Among 12 crystals that contain tin, one is wanted with a band gap of 4.336 eV, give or take 0.100 eV. The band gap comes from r2SCAN calculations in VASP 6.6.1, run for one candidate at a time.

For each candidate, the mean nearest-neighbour distance is known from earlier calculations:

| candidate | structure | mean nearest-neighbour distance (Å) |
|---|---|---|
| SrAl2SnO6 | I-42m | 1.98 |
| Co2Sn | P6_3/mmc | 2.51 |
| Mg2GeSnO6 | C2/m | 1.98 |
| Hf2GeSnO8 | Pmmn | 1.97 |
| GeSnSb2Se5 | Cm | 2.66 |
| ZnSn2PbO6 | R3 | 2.10 |
| Mg4HfSnO8 | P2/m | 2.03 |
| SnPb4S5 | Immm | 2.96 |
| Sr2MgSn2O7 | P-42_1m | 2.04 |
| Si2GeSnC2 | P3m1 | 2.06 |
| SiGe2SnO8 | Pmmn | 1.85 |
| SnSiO4 | P-42_1m | 1.83 |

The choice here is guided by earlier results for crystals that contain tin, where a larger mean nearest-neighbour distance has mostly come with a smaller band gap. The search starts with SnPb4S5, which gives 0.357 eV. That is too low, so the next candidate has a smaller mean nearest-neighbour distance: Mg4HfSnO8, with 2.03 Å. It gives 4.342 eV. So this is the crystal in question, and the search stops after two runs.